### Crystals of four elements screened for a target formation energy

The task is to find, among 11 crystals of four elements, a crystal with a formation energy of -1.35 eV/atom, within 0.04 eV/atom. Candidates are calculated one after another with LDA in SIESTA 5.4.2. The mean nearest-neighbour distance of each candidate is known from earlier calculations and is listed in the following table.

| candidate | structure | mean nearest-neighbour distance (Å) |
|---|---|---|
| Sc2TaNbAg4 | Pmm2 | 2.814 |
| TiCrAlC | P-3m1 | 2.160 |
| NbSbP2Br2 | P-6m2 | 2.690 |
| RuMoTe2Se2 | P2/m | 2.548 |
| HfSnSe2S2 | Cm | 2.566 |
| ScTaIn2As2 | F222 | 2.776 |
| Ta2NbV3N6 | P31m | 1.888 |
| In5Ag3Sn3Sb | Amm2 | 2.836 |
| NbWMo2Se8 | Pmm2 | 2.539 |
| In2CuAgS4 | I-4 | 2.342 |
| Mo2Sn2Se3S5 | Cm | 2.457 |

The choice is guided by earlier results for crystals of four elements, which show that those with a larger mean nearest-neighbour distance mostly have a higher formation energy.

The search opens with HfSnSe2S2. Its formation energy is -0.97 eV/atom.

Since the value lies above the target, In2CuAgS4 follows, with its smaller mean nearest-neighbour distance of 2.342 Å. It yields -0.59 eV/atom.

The calculation for In2CuAgS4 does not follow the rule of thumb, since it moved away from the target. The mean nearest-neighbour distance alone is therefore not decisive, and the search continues. Since the value lies above the target, Ta2NbV3N6 follows, with its smaller mean nearest-neighbour distance of 1.888 Å. It yields -1.34 eV/atom.

This agrees with the target of -1.35 eV/atom within the tolerance, which identifies the crystal sought after three runs.